### Screening crystals of space group Cmmm by formation energy

Which of 10 crystals of space group Cmmm had a formation energy of -0.703 eV/atom, within 0.100 eV/atom? We calculated one candidate after another with MACE-MPA-0 in MACE. The table below lists the mean nearest-neighbour distance of each candidate from earlier calculations.

| candidate | mean nearest-neighbour distance (Å) |
|---|---|
| NbAsO4 | 2.04 |
| HfTiN | 2.14 |
| ScPO4 | 1.77 |
| ScTaAl2O7 | 1.94 |
| Sc2Al3BiO9 | 1.94 |
| BaNi2AsP | 2.48 |
| FeNi2 | 2.50 |
| PtIr | 2.71 |
| Co3Ni2Pd5 | 2.64 |
| NbWSe4 | 2.53 |

We relied on a trend seen earlier for crystals of space group Cmmm, where those with a larger mean nearest-neighbour distance mostly also had a higher formation energy.

The first candidate was FeNi2, with a formation energy of -0.068 eV/atom.

To bring the value down, we picked BaNi2AsP, with a smaller mean nearest-neighbour distance of 2.48 Å, and obtained -0.732 eV/atom.

This was the crystal being looked for, and the search ended there.